This search covers 13 crystals that contain tungsten, and the aim is a formation energy of -0.2951 eV/atom within 0.0300 eV/atom. Candidates are calculated one by one with PBEsol in Quantum ESPRESSO. For each candidate, the volume per atom is already known from earlier calculations:

| candidate | structure | volume per atom (Å³) |
|---|---|---|
| W4Mo | R-3m | 15.6 |
| WAs | I4_1md | 16.0 |
| TiWGe | P-62m | 15.4 |
| TaWSi4 | Cmme | 13.8 |
| HfCoW | Fmmm | 15.0 |
| W5MoN6 | P3m1 | 11.6 |
| TaWMoN3 | R3 | 10.2 |
| Ta2W3MoC6 | Cm | 10.6 |
| WMo5N6 | C2/m | 9.8 |
| WSiGe | P4mm | 14.1 |
| V2RuW | Heusler | 13.6 |
| AlW2N | P6_3/mmc | 12.6 |
| HfWCN | P4/mmm | 10.9 |

The choice draws on earlier results for crystals that contain tungsten: those with a larger volume per atom mostly show a higher formation energy.

The first candidate is HfWCN, with a formation energy of -0.6384 eV/atom.

Since the result is below the target, the next candidate has a larger volume per atom. The choice is TaWSi4 (13.8 Å³), which gives -0.4801 eV/atom.

Too low. Next comes TiWGe, whose volume per atom is larger, at 15.4 Å³, and its result is -0.3130 eV/atom.

Here the search stops, since this crystal meets the target within the tolerance.